## Which of the films with (11-20) faces that contain boron reaches a given work function

Using r2SCAN in the unnamed plane-wave code, we work through 10 films with (11-20) faces that contain boron, one at a time, in search of a work function of 4.29 eV within 0.04 eV. The table below collects the mean nearest-neighbour distance of every candidate from earlier calculations.

```
candidate	crystal structure	film	mean nearest-neighbour distance (Å)
InBSbN(11-20)	R3m	5.4 Å	1.824
MoB2(11-20)	–	11 Å, Mo at the surface	1.941
AlBSb2(11-20)	R3m	6.1 Å	2.253
W2Mo5B14(11-20)	–	11 Å, W at the surface	1.943
Ga2InB2Sb5(11-20)	R3m	6.1 Å	2.345
InB3Sb2P2(11-20)	R3m	5.6 Å	2.114
Nb2Mo5B14(11-20)	–	11 Å, Nb at the surface	1.942
TiB2(11-20)	P6/mmm	9.1 Å	1.931
Ta2BP(11-20)	R-3m	8.3 Å	2.277
HfB2(11-20)	P6/mmm	7.8 Å	2.004
```

Earlier results establish a rule that holds for films with (11-20) faces that contain boron: as the mean nearest-neighbour distance rises, the work function mostly falls. This rule steers the search.

1. We calculate TiB2(11-20) first and obtain 4.62 eV.
2. This is too high, so we turn to a crystal with a larger mean nearest-neighbour distance: HfB2(11-20), with 2.004 Å, which gives 4.30 eV.

This crystal is the one the search looks for, so it ends here.